Calculations with PBEsol in CP2K search 11 crystals that contain oxygen for a minimum direct gap of 1.834 eV, within 0.100 eV. One candidate is calculated at a time. For each candidate, the formation energy was calculated earlier. These values appear below.

```
candidate,structure,formation energy (eV/atom)
ScIn2BiO6,P-3m1,-1.84
BaTiAl2O6,I-42m,-2.78
KHf2AlO6,Amm2,-2.94
BaSrPb2O6,Imm2,-1.74
Ti2Sb2O7,Fd-3m,-2.18
Ba2HfTiO6,Pmm2,-3.38
MgSiO3,C2/m,-2.61
TaNb2VO10,Cm,-2.61
Si3SnO8,C2/m,-2.31
ZrHfSi2O8,I-4m2,-3.22
NaSbO3,Cmcm,-1.34
```

For crystals that contain oxygen, earlier results link a higher formation energy with a smaller minimum direct gap in most cases. The choice of the next candidate followed this rule.

1. TaNb2VO10 is calculated first. Its minimum direct gap comes out as 1.007 eV.
2. The result is too low. The next crystal, BaTiAl2O6, has a lower formation energy of −2.78 eV/atom. It yields 1.768 eV.

This crystal is therefore the one sought.